## Search over strain along [0001] under uniaxial stress for a specified band gap of TeSeO6 (R-3)

At what strain along [0001] under uniaxial stress does TeSeO6 (R-3) have a band gap of 0.980 eV, within 0.010 eV? This is determined by calculation, using AM05 in VASP 6.6.1. Structural relaxation was carried out separately, with r2SCAN, prior to these calculations. Only the settings -1.2, 0, +1.2 and +2.4 % are available for calculation.

We began at −1.2 %, which gives 1.247 eV. Because the first setting was at the edge of the range and its value was too high, the remaining settings all lie in one direction. +1.2 % follows and returns 1.083 eV. Drawing a straight line through the two most recent results puts the target near +2.7 %. At +2.4 %, the closest available setting, the result is 0.987 eV. This is within tolerance of the target, so the search ends after three runs.

The following table summarises every run, in the sequence in which each was made.

| strain (%) | band gap (eV) |
|---|---|
| −1.2 | 1.247 |
| 1.2 | 1.083 |
| 2.4 | 0.987 |